# Matching a wanted band gap within crystals that contain rubidium

The aim is to find, among 14 crystals that contain rubidium, one whose band gap comes to 2.42 eV, within 0.10 eV. I ran r2SCAN+D3(BJ) in GPAW 26.7.0 for one candidate at a time. The geometries were relaxed with r2SCAN in a separate step before I ran these calculations.

I already had the mean atomic mass of each candidate. The list follows.

```
candidate	mean atomic mass (u)
Rb2AgSbCl6 (Fm-3m)	61.3
Rb2S (antifluorite)	67.7
Rb3Bi (Fm-3m)	116.3
RbCdHCO3 (P-6m2)	37.0
CsRbCu2S4 (Amm2)	59.2
RbN3 (R-3m)	31.9
CsRbCu2S4 (C2/m)	59.2
RbK2Bi (Heusler)	93.2
Rb2LiInCl6 (R-3m)	50.5
RbIn2AgBr8 (P-1)	88.5
RbInBr4 (P2_1/c)	86.7
RbCuS2 (Cmcm)	53.3
CsRbLiInCl6 (R3m)	55.3
RbAgO (I4/mmm)	69.8
```

For crystals that contain rubidium, the earlier data suggest a pattern: the mean atomic mass and the band gap mostly move in opposite directions. So when I needed a smaller band gap, I looked at candidates with a higher mean atomic mass.

I calculated RbN3 first. The result was 4.47 eV. That is too high, so I moved to a crystal with a higher mean atomic mass: Rb2S, at 67.7 u. It gave 2.36 eV. With this result within the tolerance, the search is over after two runs, and this is the crystal I was after.